## The thickness of a film with (110) faces at which MgCdTe2 (I-42d) attains a given mean nearest-neighbour distance

The task is to find the thickness of a film with (110) faces that brings the mean nearest-neighbour distance of MgCdTe2 (I-42d) to 2.753 Å, within 0.001 Å, with PBEsol calculations in VASP. Runs could be performed at 4.6, 6.9, 9.1 and 11.4 Å and at no other settings.

The initial run at 11.4 Å yields 2.760 Å. The value from the first run, made at an extreme setting, exceeds the target. With the search thus confined to one side, 6.9 Å follows and gives 2.751 Å. The target lies between the results at 6.9 Å and 11.4 Å, so the next run is at 9.1 Å, between them. It gives 2.753 Å. With this value inside the tolerance, no further runs are needed.